The task is to find the strain along [100] under uniaxial stress at which CsRbIBr (P4/mmm) has a volume per atom of 48.481 Å³, within 0.030 Å³. The calculations are carried out with PET-OMAD-S in UPET. The set of available settings is limited to -3, -2, -1 and 0 %.

A first run at 0 % yields 48.567 Å³. At this stage the value is too high. We know that stretching a crystal usually gives it more volume, so we move to -1 % and obtain 48.416 Å³. The target of 48.481 Å³ lies between the results for -1 % and 0 %, which are neighbouring settings, but neither result falls within the tolerance. The closer of the two is -1 %, with 48.416 Å³. A straight line between the two results would reach the target at about -0.6 %.